The pressure at which the mean nearest-neighbour distance of MnCoS (half-Heusler) equals 2.295 Å, to within 0.002 Å, is found by calculations in VASP 6.6.1 with PBEsol. Only the following settings are available for calculation: 0, 1.5, 3 and 6 GPa.

The first run, at 0 GPa, gives 2.316 Å.
The current result is too high. It is known that pressure usually brings the atoms closer together. The search therefore moves to 1.5 GPa, which yields 2.309 Å.
Right direction, too short a step. The next run, at 3 GPa, gives 2.302 Å.
The last step went the right way but not far enough, so the next run is at 6 GPa, further on. It gives 2.290 Å.
Result: no setting is within the tolerance. The target 2.295 Å is bracketed by the neighbours 3 GPa and 6 GPa, but both miss it. Closest: 6 GPa, with 2.290 Å. Linear estimate for the target: about 4.8 GPa.